At what biaxial strain in the (001) plane does the volume per atom of GaBAs2 (P-4m2) reach 17.613 Å³, to within 0.050 Å³? This question is addressed here by calculations with PBEsol in GPAW 26.7.0. The set of settings at which calculations were possible is limited to -2, -1, 0, +1 and +2 %.

Calculated at 0 %, the value is 17.983 Å³. The search has so far produced a value that is too high. As stretching a crystal usually gives it more volume, the next run is made at −2 %, which returns 17.512 Å³. With the target bracketed by the runs at −2 % and 0 %, the next calculation is made at −1 %, within that interval, yielding 17.747 Å³. No setting satisfies the requirement. The target, 17.613 Å³, falls between the results obtained with the neighbouring settings −2 % and −1 %, and neither is within the tolerance. Setting −2 % comes nearest, with 17.512 Å³. Interpolating linearly between the two gives approximately −1.6 %.

The complete sequence of runs is given in the table that follows, beginning with the earliest.

```
strain (%)  volume per atom (Å³)
0                         17.983
−2                        17.512
−1                        17.747
```